**TiWN (P31m): finding the biaxial strain in the (0001) plane for a given density**

Target: a density of 11.43 g/cm³ for TiWN (P31m), within 0.03 g/cm³. Variable: biaxial strain in the (0001) plane. Method: PET-MAD-S 1.6 in UPET. Only the following settings are available: -2.4, -1.2, 0, +1.2 and +2.4 %.

The first run is at 0 %. It gives 11.31 g/cm³. Because stretching a crystal usually lowers its density and the current value is too low, the next setting to try is -1.2 %. This yields 11.44 g/cm³.

The tolerance is met. The search stops here. For exactly 11.43 g/cm³, interpolation gives about -1.11 %.